Among 10 crystals of space group P4/mmm, we want one whose Debye temperature comes to 489.31 K, within 10.00 K. The calculations use SevenNet-0 in SevenNet, one candidate at a time.

The table below lists the mean nearest-neighbour distance for each candidate, taken from earlier calculations.

| candidate | mean nearest-neighbour distance (Å) |
|---|---|
| Sr2ScNbO6 | 2.16 |
| WSiGe | 2.67 |
| Cd2Fe6CN | 2.09 |
| AlCo2W | 2.52 |
| HfTiPC | 2.42 |
| TaNbW2 | 2.81 |
| K2TiWO6 | 2.11 |
| PdPt | 2.77 |
| CaHf2PbO6 | 2.22 |
| Zr3HfN4 | 2.27 |

For crystals of space group P4/mmm, a larger mean nearest-neighbour distance mostly goes with a lower Debye temperature, as earlier results show. That helps us decide which candidate to try.

We begin with WSiGe, and the result is 292.98 K. We are below the target, which points to a smaller mean nearest-neighbour distance. The next candidate is Zr3HfN4, with a mean nearest-neighbour distance of 2.27 Å, and it gives 492.77 K. This is the one we were after, with the target of 489.31 K met, and the search ends after two runs.